## Target substitution energy among tantalum-doped crystals

Which of 14 tantalum-doped crystals has a substitution energy of 3.1 eV, within 0.1 eV? The substitution energy is calculated with r2SCAN+SOC in the unnamed plane-wave code, one candidate at a time.

The table lists the change in volume per atom of each candidate, as obtained in earlier calculations.

| candidate | crystal structure | defect | change in volume (%) |
|---|---|---|---|
| HfB2 | P6/mmm | Ta-doped, cell of 24 atoms | -1.2 |
| Hf4Co7Ge6 | Im-3m | Ta-doped, cell of 34 atoms | -0.6 |
| NbCu3S4 | P-43m | Ta-doped, cell of 32 atoms | 0.1 |
| NbIr | P4/mmm | Ta-doped, cell of 32 atoms | 0.0 |
| VB2 | P6/mmm | Ta-doped, cell of 24 atoms | 2.6 |
| Cu2ZnSnS4 | I-4 | Ta-doped, cell of 40 atoms | 1.9 |
| LiZrAlPd | F-43m | Ta-doped, cell of 32 atoms | -0.7 |
| Sc | fcc | Ta-doped, cell of 27 atoms | -1.8 |
| Nb3In | Pm-3n | Ta-doped, cell of 32 atoms | 0.0 |
| BaSi2 | CdI2 type | Ta-doped, cell of 27 atoms | -2.1 |
| WMoO6 | P4cc | Ta-doped, cell of 32 atoms | 4.5 |
| Zr2NbC2N | P-3m1 | Ta-doped, cell of 24 atoms | -0.2 |
| SnO2 | Pa-3 | Ta-doped, cell of 24 atoms | 1.3 |
| TiCr2 | cubic Laves | Ta-doped, cell of 24 atoms | 0.4 |

The choice is guided by earlier results for tantalum-doped crystals: where the change in volume per atom is larger, the substitution energy is mostly lower.

1. The first candidate is Ta-doped Sc, with a substitution energy of 0.4 eV.
2. Too low. Next is Ta-doped BaSi2, whose change in volume per atom is smaller at -2.1 %, giving 3.2 eV.

This crystal meets the target 3.1 eV within the tolerance and ends the search after two runs.